At which strain along [1-100] under uniaxial stress does the mean nearest-neighbour distance of MgAl (R-3m) reach 2.9682 Å, within 0.0020 Å? Calculations with PET-OMat-S in UPET answer this. No setting other than -3, -2, -1 and 0 % can be run.

The run at 0 % comes first and gives 3.0072 Å. The current value is too high. Stretching a crystal usually moves its atoms apart, so -2 % is the next choice, and it gives 2.9882 Å. Right direction, too short a step. Going on to -3 % gives 2.9686 Å. The result is within tolerance, which ends the search after three runs.

The full sequence of runs is given below.

<table>
<tr><th>strain (%)</th><th>mean nearest-neighbour distance (Å)</th></tr>
<tr><td>0</td><td>3.0072</td></tr>
<tr><td>-2</td><td>2.9882</td></tr>
<tr><td>-3</td><td>2.9686</td></tr>
</table>